A minimum direct gap of 0.989 eV, within 0.100 eV, is sought among 16 films that contain nitrogen. For this purpose, the candidates are calculated individually with VASP at the r2SCAN level. For each candidate, the mean nearest-neighbour distance has been obtained in earlier calculations. These values are collected in the table below.

\begin{tabular}{lrrr}
\hline
candidate & crystal structure & film & mean nearest-neighbour distance (Å) \\
\hline
GaB2N3(100) & Imm2 & 4.1 Å & 1.55 \\
LuScAlN3(010) & Imm2 & 9.0 Å & 2.13 \\
CaCN2(11-20) & R-3m & 3.7 Å & 1.49 \\
SrZn2N2(11-20) & P-3m1 & 5.4 Å & 2.13 \\
YN(110) & rock salt & 8.6 Å & 2.33 \\
YSc2InN4(100) & I4/mmm & 9.3 Å & 2.24 \\
ScAlN2(11-20) & R3m & 6.6 Å & 1.89 \\
Ga2AsN(11-20) & P3m1 & 3.6 Å & 1.98 \\
CuSi2N3(110) & Cmc2\_1 & 4.7 Å & 1.71 \\
KNO3(11-20) & R3m & 8.3 Å & 1.56 \\
ScN(110) & zinc blende & 10.3 Å & 2.06 \\
Sc3InN4(100) & I4/mmm & 4.5 Å & 2.17 \\
KCSN(010) & Pbcm & 16.4 Å & 1.72 \\
YWN3(001) & C2/c & 11.6 Å & 1.93 \\
TaNO(100) & P2\_1/c & 9.8 Å & 1.98 \\
Mg3BN3(110) & P4/mmm & 4.4 Å & 1.75 \\
\hline
\end{tabular}

For films that contain nitrogen, a larger mean nearest-neighbour distance has been found in earlier results to go mostly with a smaller minimum direct gap, and the selection was guided accordingly.

Starting with KNO3(11-20), a value of 3.589 eV is obtained. As the value exceeds the target, a candidate with a larger mean nearest-neighbour distance is chosen, namely LuScAlN3(010) (2.13 Å), which yields 1.020 eV. This is within the tolerance of the target, 0.989 eV, and this crystal is therefore identified as the one sought. The search ended after two runs.